Among 9 crystals of space group Pmm2, the one with a maximum zone-centre phonon frequency without LO shift of 628.05 cm⁻¹, within 20.00 cm⁻¹, is sought. The maximum zone-centre phonon frequency without LO shift is calculated for one candidate at a time with PBE in VASP.

The following table lists the volume per atom of the candidates as determined in earlier calculations.

| candidate | volume per atom (Å³) |
|---|---|
| Al3BN4 | 9.4 |
| ScCuTeO | 18.6 |
| SrHgPI | 35.7 |
| ZrWC2 | 11.9 |
| ScHf2Nb | 21.6 |
| AlSb3As4 | 25.3 |
| GaIn3Sb3P | 32.2 |
| CdHgTeSe | 33.4 |
| Zn2Cd2TeSe3 | 28.0 |

Among crystals of space group Pmm2, earlier results indicate that the maximum zone-centre phonon frequency without LO shift is mostly lower where the volume per atom is larger. This trend was used in selecting candidates.

The calculation for SrHgPI, chosen as the first candidate, gives 314.42 cm⁻¹. Since the value is too low, the search moves to a smaller volume per atom. For ScHf2Nb, with 21.6 Å³, 196.73 cm⁻¹ is obtained. The result for ScHf2Nb departs from the target despite the rule of thumb. Since the volume per atom is evidently not all that matters, the search is continued with the remaining candidates. With the result below the target, Al3BN4 is selected next for its smaller volume per atom of 9.4 Å³. This yields 880.92 cm⁻¹. A linear estimate from the two most recent results points to a volume per atom of about 13.9 Å³. The nearest remaining candidate is ZrWC2, with 11.9 Å³, for which 617.59 cm⁻¹ is obtained. This is within the tolerance of the target, 628.05 cm⁻¹, and this crystal is therefore identified as the one sought. The search ended after four runs.